Finding the strain along [100] under uniaxial stress at which MgAg2GeSe4 (I-4) reaches a target volume per atom

We determine at what strain along [100] under uniaxial stress the volume per atom of MgAg2GeSe4 (I-4) comes to 25.53 Å³ within a tolerance of 0.01 Å³. The calculations are carried out with r2SCAN+D3(BJ)-ATM in the unnamed plane-wave code. Only the settings -0.8, 0, +0.8 and +1.6 % are admissible in the runs, which means that the search proceeds over these values alone.

At 0 %, the starting point of the search, the result is 25.50 Å³. As the current result is too low and stretching a crystal usually gives it more volume, the search continues on the side this indicates, with +1.6 %. That run gives 25.56 Å³. A straight line through the last two runs reaches the target at about +0.80 %. The nearest available setting is +0.8 %, and there the calculation gives 25.53 Å³. With this value inside the tolerance, the search is complete after three runs.